We require a crystal, from 14 crystals that contain nitrogen, whose band gap is 3.013 eV (tolerance 0.090 eV). Each candidate is calculated in turn with VASP 6.6.1 at the r2SCAN level.

The candidates and their known mean atomic masses are listed below.

| candidate | structure | mean atomic mass (u) |
|---|---|---|
| HfTiCrN3 | Imm2 | 53.40 |
| AlGa3In2N6 | P31m | 45.82 |
| ZrTi2W3N6 | P3m1 | 68.54 |
| Y2ScAlN4 | Cm | 38.22 |
| Hf2N2O | P-1 | 80.20 |
| Sc3Ga3In2N8 | Pm | 42.86 |
| Sc2Al2In3N7 | R3m | 41.88 |
| Si5GeN8 | R-3m | 23.22 |
| Zr2TiTaN2 | Amm2 | 73.21 |
| TiTaNbN3 | Imm2 | 60.62 |
| Al2In4AsPN4 | Cm | 56.26 |
| LaAlInN3 | P3m1 | 53.79 |
| Sc3Al2InN6 | C2 | 32.31 |
| TaNb3N4 | C2/m | 64.46 |

Past results for crystals that contain nitrogen suggest that a higher mean atomic mass mostly means a smaller band gap, and this is used to guide the search.

TaNb3N4 was calculated first and gives 0.000 eV. The value falls short of the target. We therefore moved to Si5GeN8, whose mean atomic mass is lower at 23.22 u, and obtained 3.030 eV. Si5GeN8 gives 3.030 eV, which satisfies the target. In total, two runs were needed.